We looked among 10 crystals of space group R3m for one whose density of states near the Fermi level came to 0.758 states/eV per atom, within 0.030 states/eV per atom, calculating one candidate after another with vdW-DF-cx in SIESTA 5.4.2. Previous calculations supplied the starting point, namely the volume per atom of each candidate, listed here.

```
candidate	volume per atom (Å³)
CuGeAsTe	25.238
HfTiNb2Si4	17.226
TaS2	18.742
In2SbP	30.605
HfTiV2Si4	14.984
CuGeAsS	20.510
AlAuNCl	19.225
Al4SnC2	15.686
AlAgNCl	19.503
AlCuNCl	15.630
```

For crystals of space group R3m, earlier results suggested that a larger volume per atom usually meant a lower density of states near the Fermi level, so the search followed that lead. The first candidate was CuGeAsS, with a density of states near the Fermi level of 0.080 states/eV per atom. That was too low, so the next candidate had a smaller volume per atom: AlCuNCl, with 15.630 Å³. It gave 0.468 states/eV per atom. The value was too low, pointing to a smaller volume per atom. The next candidate, HfTiV2Si4 with 14.984 Å³, gave 0.773 states/eV per atom. The match was close enough to 0.758 states/eV per atom, and the search among the crystals ended with this one.